This part of the report searches 12 crystals that contain lanthanum for one with a maximum zone-centre phonon frequency without LO shift of 696 cm⁻¹, within 20 cm⁻¹, and the maximum zone-centre phonon frequency without LO shift of each candidate is calculated in turn with LDA in GPAW 26.7.0.

The following table summarises the mean nearest-neighbour distance of each candidate as known from earlier calculations.

\begin{tabular}{lr}
\hline
candidate & mean nearest-neighbour distance (Å) \\
\hline
LaZn (CsCl type) & 3.156 \\
RbLi4La (P6/mmm) & 3.223 \\
LaY (WC type) & 3.520 \\
LaLuN2 (P4/mmm) & 2.486 \\
LaAg (CsCl type) & 3.212 \\
LaSn3 (Cu3Au type) & 3.314 \\
LaIn3 (Cu3Au type) & 3.285 \\
La2YAlO6 (R-3) & 2.029 \\
LaPtBi (half-Heusler) & 2.950 \\
LaGa2 (P6/mmm) & 2.726 \\
LaAs (rock salt) & 3.033 \\
LaYO3 (P3m1) & 2.284 \\
\hline
\end{tabular}

The choice of candidates was guided by earlier results for crystals that contain lanthanum, which show that those with a larger mean nearest-neighbour distance mostly have a lower maximum zone-centre phonon frequency without LO shift.

1. The first calculation was done for LaPtBi, and the result is 138 cm⁻¹.
2. The value is below the target, so the search moves to a candidate with a smaller mean nearest-neighbour distance. This is La2YAlO6, whose mean nearest-neighbour distance is 2.029 Å, and it gives 703 cm⁻¹.

This meets the target of 696 cm⁻¹ within the tolerance, so the search ends with this crystal after two runs.